The task is to find a crystal with an ionisation energy of 4.392 eV among 12 films that contain aluminium. A result within 0.100 eV counts. We run PBE in SIESTA, one candidate at a time.

Before we start, here is the band gap of each candidate, taken from earlier calculations.

\begin{tabular}{lrrr}
\hline
candidate & crystal structure & film & band gap (eV) \\
\hline
AlGaSbAs(11-20) & P3m1 & 8.5 Å & 1.18 \\
SrAl2Si2(11-20) & P-3m1 & 8.4 Å & 0.47 \\
Al2SbP(110) & – & 8 Å, Sb at the surface & 0.15 \\
Al2InP3(11-20) & P3m1 & 4.0 Å & 2.21 \\
AlSb(10-10) & wurtzite & 11.4 Å & 1.09 \\
AlGa2SbAs2(100) & I-4m2 & 8.4 Å & 0.89 \\
Al2O3(001) & C2/m & 22.0 Å & 2.81 \\
LaLu2AlO6(11-20) & – & 8 Å, Al at the surface & 3.75 \\
InAlN2(010) & Pmc2\_1 & 11.6 Å & 0.96 \\
YSc2AlIn2N6(110) & – & 10 Å, Al at the surface & 0.52 \\
AlN(10-10) & wurtzite & 8.1 Å & 2.60 \\
AlIn2SbAs2(11-20) & P3m1 & 8.7 Å & 1.08 \\
\hline
\end{tabular}

In earlier results for films that contain aluminium, band gap and ionisation energy mostly rise together. So we pick candidates by their band gap. Our first calculation is for SrAl2Si2(11-20). It gives 3.372 eV. Since the value is too low, a crystal with a larger band gap is chosen next. This is AlGaSbAs(11-20), with 1.18 eV, and it gives 4.955 eV. Fit a straight line to the last two points. The target falls at a band gap of roughly 0.93 eV. We pick InAlN2(010) (0.96 eV), the nearest one left. We get 4.913 eV. Above the target, so the next candidate should have a smaller band gap. YSc2AlIn2N6(110), at 0.52 eV, gives 4.323 eV. That is our crystal. In total we made four runs.